# Target in-plane stress for Mo4SeS7 (Cm): scan of biaxial strain in the (100) plane

Sought: the biaxial strain in the (100) plane at which Mo4SeS7 (Cm) has an in-plane stress of 4.26 GPa, within 0.40 GPa. Calculations with PBE+D3(BJ) in GPAW. Runs are possible only at -1.6, -0.8, +0.8 and +1.6 %.

The first run, at -0.8 %, gives -2.25 GPa. It is known that more stretching needs more tensile stress. With the value too low, this favours +0.8 %, which gives 2.12 GPa.

By a straight line through the last two runs, the target lies at about +1.58 %. Run at +1.6 %, the nearest available: 4.12 GPa. The search is complete after three runs, as this result lies within tolerance.

Each run above, listed in sequence:

```
strain (%),in-plane stress (GPa)
-0.8,-2.25
0.8,2.12
1.6,4.12
```